**Search over biaxial strain in the (100) plane for a set density of InAg2 (Pmm2)**

The question is which biaxial strain in the (100) plane brings the density of InAg2 (Pmm2) to 9.277 g/cm³, within 0.020 g/cm³. Calculations with PBE+D3 in CP2K 2026.2 answer it. The set of possible settings is limited to -1.2, 0, +1.2 and +2.4 %.

The first run, at 0 %, gives 9.438 g/cm³. So far the result is too high. Since stretching a crystal usually lowers its density, the next setting is +1.2 %. It gave 9.325 g/cm³.

The last step helped but fell short. At +2.4 %, further along, the result is 9.247 g/cm³. The search finds no suitable setting. +1.2 % and +2.4 % are adjacent, and 9.277 g/cm³ lies between their results. Both miss the tolerance. The best of the two is +2.4 %, at 9.247 g/cm³. A linear estimate places the target at about +1.9 %.